## A search among crystals of three elements for a given mean nearest-neighbour distance

We calculate the mean nearest-neighbour distance of 14 crystals of three elements one after the other with MACE-MPA-0+D3(BJ) in MACE, until a value lies within 0.04 Å of 2.40 Å. Already available is the mean atomic mass of every candidate, as shown below.

| candidate | mean atomic mass (u) |
|---|---|
| HgSbS3 (P-1) | 84 |
| MgZn2O3 (Imm2) | 34 |
| Co2SiGe (P2_1) | 55 |
| SiSn4Se10 (P-3m1) | 86 |
| GaAlSb2 (R3m) | 85 |
| TiGeO4 (P312) | 31 |
| BiSb3Se6 (Cm) | 105 |
| SiGeO4 (Pc) | 27 |
| WMoSe4 (Cm) | 99 |
| Ga2SeS (P6_3mc) | 63 |
| NbFeSb (half-Heusler) | 90 |
| SrZrO3 (Cmcm) | 45 |
| Al2In3As5 (Cm) | 77 |
| CaMg2As2 (P-3m1) | 48 |

For crystals of three elements, earlier results indicate that the mean nearest-neighbour distance is mostly larger where the mean atomic mass is higher. The choice of candidates follows this trend.

For SrZrO3, the first candidate, the mean nearest-neighbour distance comes out at 2.21 Å.

That is too low, so a crystal with a higher mean atomic mass comes next: Ga2SeS, with a mean atomic mass of 63 u. It gives 2.40 Å.

With this result the crystal in question is found, after two runs.